The question is at which biaxial strain in the (001) plane the strain normal to the plane of CoNi3Si8 (Pmmm) comes to 0.6 %, within 0.1 %. It is settled by r2SCAN calculations run in the unnamed plane-wave code. Calculations are available at -2, -1, +1 and +2 % and at no other settings.

Starting at +2 %: -1.4 %. Current result too low, and a crystal that is stretched in a plane usually gets thinner across it, so the search moves to +1 %. Result: -0.7 %.

A straight line through the last two runs reaches the target at about -0.9 %. The nearest available setting is -1 %, which gives 0.7 %. That meets the target of 0.6 %: -1 % gives 0.7 %.